My aim is a crystal among 15 crystals of 5 elements with a volume per atom of 27.208 Å³, give or take 0.800 Å³. I run r2SCAN calculations in VASP 6.6.1 for one candidate after another.

The mean atomic mass of each candidate is already known and is listed below.

| candidate | structure | mean atomic mass (u) |
|---|---|---|
| KNaTaNbO6 | F-43m | 43.19 |
| AlGa3In2Sb5As | Cm | 95.79 |
| CuAgHgGeS4 | I-4 | 71.61 |
| CdCuAgSiTe4 | I-4 | 102.79 |
| Y2Sc2AlInSb6 | P2/m | 95.01 |
| Al2GaInAs2P2 | Cm | 56.29 |
| Cs3RbAg2Bi2F12 | P-4m2 | 67.29 |
| Mg3ZnSi2Ge2N8 | P1 | 28.24 |
| AlGaNi2Cu2Ru2 | P4mm | 67.92 |
| InGeSnSb3Te8 | Pm | 120.87 |
| BaSrTiSnO6 | F-43m | 48.75 |
| Sc4Cu2AsPSe4 | C222 | 60.72 |
| LaTiAlPbO6 | P4/nmm | 51.70 |
| ZrHf3NbC3N2 | Imm2 | 78.36 |
| CdAg2SnTe2Se2 | Aem2 | 107.50 |

Among crystals of 5 elements, earlier results show that a higher mean atomic mass mostly goes with a larger volume per atom. I let this guide which candidate to try.

I started with Sc4Cu2AsPSe4. Its volume per atom comes out as 25.203 Å³. The value is too low. So the next pick is AlGaNi2Cu2Ru2, whose mean atomic mass is higher, at 67.92 u. It gives 12.209 Å³. For AlGaNi2Cu2Ru2 the value moved the wrong way, contrary to what the rule of thumb suggests. So the mean atomic mass does not decide everything, and I carry on. Since the result is too low, I moved to InGeSnSb3Te8, whose mean atomic mass is higher at 120.87 u. The result is 31.803 Å³. Drawing a straight line through the two latest results suggests a mean atomic mass of roughly 108.45 u. The closest remaining crystal is CdAg2SnTe2Se2, at 107.50 u, which yields 31.064 Å³. Since the result is too high, I moved to Y2Sc2AlInSb6, whose mean atomic mass is lower at 95.01 u. The result is 27.430 Å³. This is the crystal I was looking for, so the search ends after five runs.